The search seeks, among 10 tin-doped crystals that contain phosphorus, one with a substitution energy of 1.59 eV to within 0.03 eV, calculating each candidate in turn with PET-MAD-S 1.6 in UPET 0.3.1. The change in volume per atom of each candidate, known from earlier calculations, is listed below.

| candidate | crystal structure | defect | change in volume (%) |
|---|---|---|---|
| Al3Sb2P | Imm2 | Sn-doped, cell of 30 atoms | 2.5 |
| Al2InAsP2 | Imm2 | Sn-doped, cell of 30 atoms | 0.1 |
| Al3GaAsP3 | Pmm2 | Sn-doped, cell of 32 atoms | 1.5 |
| AlIn3As3P | P3m1 | Sn-doped, cell of 32 atoms | 0.3 |
| KTiPBr2 | P-6m2 | Sn-doped, cell of 35 atoms | 3.0 |
| Ga6Sb3As2P | Cm | Sn-doped, cell of 24 atoms | −0.1 |
| AlGaSbP | I2_12_12_1 | Sn-doped, cell of 32 atoms | 1.5 |
| In4SbAs2P | P3m1 | Sn-doped, cell of 32 atoms | 1.9 |
| Ga2AsP | Cm | Sn-doped, +2% biaxial strain in the (010) plane, cell of 32 atoms | 0.8 |
| Al4Ga2AsP5 | Cm | Sn-doped, cell of 36 atoms | 1.2 |

For tin-doped crystals that contain phosphorus, earlier results indicate that the substitution energy mostly rises with the change in volume per atom: a larger change in volume per atom usually means a higher substitution energy. This informs the selection. Calculation begins with Sn-doped Al2InAsP2, whose substitution energy is 0.75 eV. Since the value is too low, Sn-doped In4SbAs2P follows, with its larger change in volume per atom of 1.9 %. The result is 1.22 eV. To raise the result, Sn-doped Al3Sb2P, with a larger change in volume per atom of 2.5 %, is calculated next: 2.17 eV. No untried candidate has a change in volume per atom between 1.9 % and 2.5 %, the interval in which the sought crystal is expected to lie according to the results so far and the rule guiding the search. The search therefore closed with Sn-doped In4SbAs2P as the closest case, at 1.22 eV.